**Finding the biaxial strain in the (0001) plane at which SiH (P-3m1) has the wanted volume per atom**

At which biaxial strain in the (0001) plane does SiH (P-3m1) reach a volume per atom of 16.18 Å³, within 0.02 Å³? We settle this with PET-MAD-S 1.6+D3(BJ) calculations done in UPET. The setup allows runs at -3, -2, -1 and 0 % only, and nothing in between.

At 0 %, the starting point, the result is 16.57 Å³.

Our current value was too high. Physics helps here: stretching a crystal usually gives it more volume. That fixes the side of the next setting, −2 %, and the run there gave 16.35 Å³.

The last two runs define a straight line that crosses the target at about −3.5 %. At −3 %, the closest setting we can use, the result is 16.18 Å³.

The value is within the tolerance, and we stopped the search at this point, after three runs in total.